## Search over pressure for a chosen mean nearest-neighbour distance in SiS2 (I-42d)

For SiS2 (I-42d), the pressure giving a mean nearest-neighbour distance of 2.108 Å within 0.001 Å is sought by calculation (HSE06, VASP). Settings that can be run are limited to 0, 1.5, 3 and 6 GPa.

Run 1, at 0 GPa, gives 2.132 Å.

Value too high at this point. Because pressure usually brings the atoms closer together, the correction points toward 1.5 GPa. Run at 1.5 GPa: 2.125 Å.

Straight-line estimate: 5.1 GPa. Next run at the nearest available setting, 6 GPa. Result 2.108 Å.

The target was 2.108 Å, and this result is within tolerance. Done.